Finding a crystal with a chosen maximum zone-centre phonon frequency without LO shift among crystals of space group P3m1

Here we ask which of 13 crystals of space group P3m1 comes within 20.00 cm⁻¹ of a maximum zone-centre phonon frequency without LO shift of 697.81 cm⁻¹. Calculations with PBEsol in the unnamed code are run for one candidate after another. From earlier calculations, we already know the bulk modulus of each candidate. The table below lists these values.

| candidate | bulk modulus (GPa) |
|---|---|
| ZrTa2SiC4 | 189.6 |
| Cd4Hg2Te3Se3 | 45.5 |
| Zn5CdTe5S | 50.3 |
| GeC | 185.7 |
| Zn3Te2S | 56.1 |
| Ge3C | 94.5 |
| V3Al2WC2 | 192.6 |
| Hg4TeSe3 | 48.0 |
| Al2SbAs | 60.8 |
| TaVN | 266.2 |
| Ge11Sn | 64.1 |
| Al3Ga3SbAs5 | 66.2 |
| GeSn2Se2S | 48.6 |

We can use what earlier results tell us about crystals of space group P3m1. In these, the ones with a higher bulk modulus mostly also have a higher maximum zone-centre phonon frequency without LO shift, and this steers the search. The first candidate is Cd4Hg2Te3Se3, and its maximum zone-centre phonon frequency without LO shift comes out at 188.48 cm⁻¹. That is too low, so next we take a crystal with a higher bulk modulus: V3Al2WC2, whose bulk modulus is 192.6 GPa. It gives 710.01 cm⁻¹. So this crystal is the one we were searching for, and we can stop here.